Looking for the biaxial strain in the (001) plane that gives ZrHfO4 (Pc) a volume per atom of 11.06 Å³ (within 0.02 Å³). Using PBEsol in VASP. Settings are limited to -1.6, -0.8, 0, +0.8 and +1.6 %. Other values cannot be run.

First calculation at +1.6 % gives 11.29 Å³.

Value too high at this point. Stretching a crystal usually gives it more volume, so we try +0.8 % next. The run gives 11.17 Å³.

A line through the last two points hits the target near +0.07 %. Closest option is 0 %. Got 11.06 Å³.

Close enough to 11.06 Å³. Search done after three runs.

The runs above, listed in order:

<table>
<tr><th>strain (%)</th><th>volume per atom (Å³)</th></tr>
<tr><td>1.6</td><td>11.29</td></tr>
<tr><td>0.8</td><td>11.17</td></tr>
<tr><td>0</td><td>11.06</td></tr>
</table>